The task is to find which of 9 crystals with the cubic perovskite structure that contain fluorine has a density of 6.031 g/cm³, within 0.100 g/cm³. The density is calculated for one candidate at a time with PBEsol in VASP. For every candidate, the mean atomic mass is known beforehand and given below.

```
candidate,mean atomic mass (u)
KPtF3,58.2
KHgF3,59.3
NiHgF3,63.3
TiClF3,28.1
NaZnF3,29.1
MnAgF3,44.0
LiMgF3,17.6
NaMnF3,27.0
NaMgF3,20.9
```

To choose the next candidate, the workflow relies on earlier results for crystals with the cubic perovskite structure that contain fluorine: in these, a higher mean atomic mass mostly comes with a higher density.

For the first candidate, TiClF3, the calculation gives 3.775 g/cm³.

The target lies above this result, so the search continues with MnAgF3, which has a higher mean atomic mass of 44.0 u. It yields 5.408 g/cm³.

Too low, so we choose a higher mean atomic mass. The next candidate is KPtF3 (58.2 u), which gives 6.066 g/cm³.

This is the crystal the search was looking for.